This section determines the share of N replaced by As for which GaN (wurtzite) has a density of 5.712 g/cm³, with a tolerance of 0.040 g/cm³. The calculations were done with UPET at the PET-MAD-S 1.6 level. Only the settings 0, 16.7, 66.7, 83.3 and 100 % can be run.

The search starts at 100 %, with a result of 5.258 g/cm³. Starting from an end setting gave a result that is too low. The search therefore proceeds in the one direction left open, to 66.7 %, where the result is 5.688 g/cm³. The result is within the tolerance, so no further runs are needed. Total: two runs.